The aim is to find the biaxial strain in the (001) plane at which HfV3O8 (Pmmm) attains a volume per atom of 11.382 Å³ (tolerance 0.050 Å³). Calculations with MACE-MPA-0 in MACE 0.3.16 are used to answer this. Results can be obtained at 0, +1.5, +3 and +4.5 %. Intermediate or additional settings are not available.

The first run, at +4.5 %, gives 11.784 Å³. At this stage the result is too high. It is known that stretching a crystal usually gives it more volume. The search therefore moves to +1.5 %, where the value is 11.268 Å³. The results at +1.5 % and +4.5 % enclose the target. The next run, at +3 %, gives 11.522 Å³. The results for the adjacent settings +1.5 % and +3 % enclose the target of 11.382 Å³, yet both lie outside the tolerance. The search thus ends without a match. The better of the two is +1.5 %, at 11.268 Å³. Linear interpolation between the results indicates a crossing at about +2.2 %.